Among 11 crystals of the Cu3Au type, we look for one with a Fermi velocity of 3.594 ×10⁵ m/s, to within 0.400 ×10⁵ m/s. Candidates are calculated one after another with revTPSS in VASP 6.6.1.

Before the search, the volume per atom of each candidate is known from previous calculations, as listed below.

| candidate | volume per atom (Å³) |
|---|---|
| Fe3Si | 11.03 |
| InAg3 | 17.71 |
| Ni3Si | 10.31 |
| TiAl3 | 15.41 |
| Ni3Ge | 10.81 |
| MnPt3 | 14.57 |
| MnAu3 | 16.61 |
| LiAl3 | 15.98 |
| MnAg3 | 16.44 |
| Fe3Ge | 11.53 |
| GaRu3 | 13.67 |

Earlier results for crystals of the Cu3Au type show that those with a larger volume per atom mostly have a higher Fermi velocity. This guides the choice of the next candidate.

1. First comes MnAu3, whose Fermi velocity is 6.579 ×10⁵ m/s.
2. Above the target: the next choice is MnPt3, with a smaller volume per atom of 14.57 Å³, giving 4.211 ×10⁵ m/s.
3. Joining the last two results by a straight line gives a volume per atom of about 14.04 Å³. Among those left, GaRu3, at 13.67 Å³, is nearest. Its result is 2.764 ×10⁵ m/s.

Outcome of the search: no crystal found. The guiding rule, applied to the data collected, narrows the volume per atom of the wanted crystal to the range from 13.67 Å³ to 14.57 Å³. No candidate left untried has a volume per atom inside it. Closest so far: MnPt3, at 4.211 ×10⁵ m/s.